The task is to find, among 13 films that contain gallium, one whose ionisation energy is 5.077 eV within 0.040 eV. The ionisation energy comes from PBE calculations in VASP, run for one candidate at a time.

The band gap of each candidate is already known from earlier calculations:

```
candidate,crystal structure,film,band gap (eV)
GaAlAs2(100),Pmn2_1,4.1 Å,1.91
Ga3SbAsP(11-20),P3m1,6.2 Å,0.35
Ga5AsP4(010),Cm,7.9 Å,1.24
Al4GaAsP4(010),Cm,5.9 Å,0.44
Al5GaSb6(010),Cm,19.8 Å,0.70
AlGaIn2Sb4(010),Cm,4.5 Å,1.09
CaGaGeH(11-20),P3m1,4.2 Å,0.56
YSc3Ga2In3N9(010),–,"7 Å, Ga at the surface",0.38
GaIn2Sb3(100),I-4m2,9.2 Å,0.48
GaIn2AsP2(100),Imm2,6.2 Å,0.64
Ga2InAs3(100),I-4m2,4.2 Å,1.15
AlGa5N6(10-10),P31m,9.6 Å,1.90
Al5GaAs4P2(010),Cm,18.0 Å,0.99
```

Earlier results for films that contain gallium show that those with a larger band gap mostly have a higher ionisation energy. That guides the choice of the next candidate. The search begins with Al5GaSb6(010), which gives 4.741 eV. The result is below the target, so I moved to a crystal with a larger band gap, namely AlGaIn2Sb4(010) at 1.09 eV. It gives 4.886 eV. The last result lies below the target. Going to a larger band gap, the choice is Ga5AsP4(010) with 1.24 eV, giving 5.283 eV. A linear estimate from the last two points places the target near a band gap of 1.16 eV. The nearest candidate left is Ga2InAs3(100) (1.15 eV), which gives 5.077 eV. Ga2InAs3(100) meets the target of 5.077 eV with 5.077 eV, after four runs.